Sought: a crystal among 10 crystals that contain scandium whose formation energy is −0.65 eV/atom, within 0.10 eV/atom. The formation energy is obtained with PBE in VASP, for one candidate at a time. For each candidate, the mean nearest-neighbour distance had already been calculated. These values are collected in the table below.

```
candidate       structure  mean nearest-neighbour distance (Å)
ScAlN2               R-3m                                2.128
Sc2Zn4CoPb4          Pmm2                                2.829
Sc2TaNbO8              C2                                1.946
YScN2              P4/mmm                                2.361
LuSc2Al3O9           Cmmm                                1.927
ScAlAu       half-Heusler                                2.744
Y2ScInN4             Cmme                                2.352
Sc6TaNbO14             C2                                2.026
CsScW2O8            P-3m1                                1.950
ScSe            rock salt                                2.741
```

For crystals that contain scandium, earlier results indicate that the mean nearest-neighbour distance and the formation energy mostly rise together. Candidates were therefore chosen on this basis.

1. For the first candidate, Y2ScInN4, a value of −1.22 eV/atom is found.
2. Since the value is too low, a candidate with a larger mean nearest-neighbour distance is chosen. ScSe (2.741 Å) gives −1.59 eV/atom.
3. The result for ScSe has moved away from the target, against the rule of thumb, so the mean nearest-neighbour distance is not all that counts. The search is continued. A crystal with a larger mean nearest-neighbour distance is required, as the last value is too low. Sc2Zn4CoPb4, whose mean nearest-neighbour distance is 2.829 Å, yields −0.07 eV/atom.
4. A straight line through the last two results puts the target at a mean nearest-neighbour distance of about 2.795 Å. Of the remaining candidates, ScAlAu comes closest with 2.744 Å, and it gives −0.60 eV/atom.

The target −0.65 eV/atom is thereby met, so this crystal was taken as the one looked for.